The volume per atom across crystals of two elements and the search for a desired value

Which of 13 crystals of two elements attains a volume per atom of 12.69 Å³, within a tolerance of 0.70 Å³? Candidates are calculated in turn, at the TPSS level in VASP 6.6.1.

The mean atomic mass is already known for every candidate and is listed in the following table.

| candidate | structure | mean atomic mass (u) |
|---|---|---|
| In7Bi | P-6m2 | 126.6 |
| SiC | Cm | 20.0 |
| LaSe | rock salt | 108.9 |
| Ta2O5 | C2/m | 63.1 |
| CeHf | R-3m | 159.3 |
| In7Sb | P-6m2 | 115.7 |
| AlSb | Pa-3 | 74.4 |
| Si2Ge | C2/m | 42.9 |
| WN | WC type | 98.9 |
| NiRu2 | P-62m | 86.9 |
| GeSn | P2/c | 95.7 |
| Mg2Ge | antifluorite | 40.4 |
| LaSi2 | I4_1/amd | 65.0 |

Among crystals of two elements, a higher mean atomic mass has generally gone together with a larger volume per atom in earlier results. The search makes use of this.

The first candidate is CeHf, whose volume per atom comes out at 24.22 Å³. As the result exceeds the target, the next candidate should have a lower mean atomic mass. NiRu2, with 86.9 u, yields 12.62 Å³. The target of 12.69 Å³ is matched to within the tolerance, and the search among the crystals stops here.